For LiScS2 (R-3m), the biaxial strain in the (0001) plane is varied until the calculated volume per atom equals 15.971 Å³ within 0.030 Å³. All runs use PET-OMAD-S+D3(BJ) in UPET. Calculations are available only at the settings -3, -2, -1 and 0 %.

Starting at 0 %, the calculation produces 16.405 Å³. The value so far is too high. Since stretching a crystal usually gives it more volume, the next run used -2 %, which gave 15.977 Å³. That result is within the tolerance, and the search is complete after two runs.